Question: which of the 11 crystals that contain sulfur has a band gap of 1.13 eV, within 0.05 eV? I calculate the band gap with GLLB-SC in GPAW, one candidate at a time. Structure relaxation was done earlier, with PBE+D3(BJ). Known mean atomic mass of each candidate:

```
candidate   structure  mean atomic mass (u)
TiS3           P2_1/m                 36.01
SnSeS            P2/m                 76.58
MgZnS10          C2/m                 34.19
ZrSnS4           P3m1                 56.36
Hf2TiSe3S3       P3m1                 81.99
Ga2SeS          P-6m2                 62.62
Mo2Se3S        Pmn2_1                 76.81
ZrSnS4          P-3m1                 56.36
W4Te3S5            Cm                106.54
WMo3Se5S3        P3m1                 80.23
Mo3SeS5            Cm                 58.57
```

Among crystals that contain sulfur, a higher mean atomic mass has mostly gone with a smaller band gap in earlier results, so I let the mean atomic mass guide my choice.

Run 1 is ZrSnS4 (P3m1), giving 1.92 eV. The result is too high. Next is Hf2TiSe3S3, with a mean atomic mass of 81.99 u, which is higher. It gives 0.54 eV. A straight line through the last two results puts the target at a mean atomic mass of about 71.03 u. Of the candidates left, SnSeS is nearest (76.58 u), and it gives 1.43 eV. Linear estimate: a mean atomic mass of about 78.40 u. Among the remaining crystals Mo2Se3S comes closest at 76.81 u. It gives 1.14 eV. This is the crystal sought. Search finished after four runs.